How to pick, from crystals that contain gallium, a crystal with a chosen effective hole mass

Which of 11 crystals that contain gallium has an effective hole mass of 0.351 mₑ, within 0.040 mₑ? We calculate the effective hole mass with PBEsol in the unnamed code, one candidate at a time. Here is the minimum direct gap for each candidate, as found in earlier calculations.

```
candidate           minimum direct gap (eV)
Ga4InP5 (R3m)                         1.098
ScAlGa2O6 (C2/m)                      1.810
ScGa3C3 (P6_3/mmc)                    1.539
GaAlAs2 (P3m1)                        0.813
Zn2GaPN4 (I-4)                        2.917
Ga6SbAsP4 (C222)                      0.732
Sc2AlGaN4 (I-4)                       2.826
Ga4AsP3 (R3m)                         1.224
GaAlP2 (P3m1)                         1.507
La2ScGaO6 (C2/m)                      4.257
GaIn5P6 (P3m1)                        0.435
```

When we look at earlier results for crystals that contain gallium, a larger minimum direct gap tends to go with a larger effective hole mass. That gives us a sensible way to choose. First up is Sc2AlGaN4, for which we obtain 2.657 mₑ. Too high. The next candidate should have a smaller minimum direct gap, so we take Ga6SbAsP4, at 0.732 eV, and get 0.157 mₑ. If the minimum direct gap and the result were linked by a straight line, the target would sit at about 0.894 eV. We choose GaAlAs2, whose minimum direct gap of 0.813 eV is closest, and get 0.167 mₑ. We are below the target, so we go to Ga4InP5, whose minimum direct gap of 1.098 eV is larger. This gives 0.250 mₑ. From a linear estimate through the last two points, the target lay near a minimum direct gap of 1.445 eV. The nearest candidate left was GaAlP2, with 1.507 eV. Its result was 0.325 mₑ. This lies within the tolerance, so the search ends with this crystal.